**A target density among crystals that contain molybdenum**

To find a crystal with a density of 13.5 g/cm³, within 0.3 g/cm³, among 9 crystals that contain molybdenum, we calculate the density of the candidates one by one, with PBEsol in VASP 6.6.1.

The following table shows the mean atomic mass, which is known for every candidate.

```json
[
  {"candidate": "Co3MoSi3Ge", "structure": "R3", "mean atomic mass (u)": 54},
  {"candidate": "KLiMoCl6", "structure": "F-43m", "mean atomic mass (u)": 39},
  {"candidate": "Ni4Mo", "structure": "I4/m", "mean atomic mass (u)": 66},
  {"candidate": "NiPtMo2", "structure": "Pmm2", "mean atomic mass (u)": 111},
  {"candidate": "CoRu2Mo", "structure": "P-6m2", "mean atomic mass (u)": 89},
  {"candidate": "Al4Pt2Ru2Mo", "structure": "P3m1", "mean atomic mass (u)": 88},
  {"candidate": "Co3Ir5Mo8", "structure": "Fmm2", "mean atomic mass (u)": 119},
  {"candidate": "TiNbAl5Mo", "structure": "P4/mmm", "mean atomic mass (u)": 46},
  {"candidate": "NaLiMo2O4", "structure": "C2/m", "mean atomic mass (u)": 36}
]
```

Earlier results for crystals that contain molybdenum show that those with a higher mean atomic mass mostly have a higher density, and this guides the choice.

For Al4Pt2Ru2Mo, the first candidate, the density is 8.7 g/cm³.

That is too low, so we turn to a crystal with a higher mean atomic mass: NiPtMo2, whose mean atomic mass is 111 u. It gives 13.3 g/cm³.

This crystal satisfies the requirement, and we can stop after two runs.